For SnS2 (Fd-3m), the transverse speed of sound depends on share of S replaced by Se. Which value gives 2.28 km/s, within 0.03 km/s? PBE calculations in the unnamed plane-wave code decide. Only a limited set of settings is available. It consists of 0, 25, 62.5, 75 and 100 %.

Run one is at 75 %. It yields 1.99 km/s. This falls short of the target. A single point cannot show the way. At 25 %, the second run gives 2.27 km/s. The result matches 2.28 km/s within the tolerance. We stop here.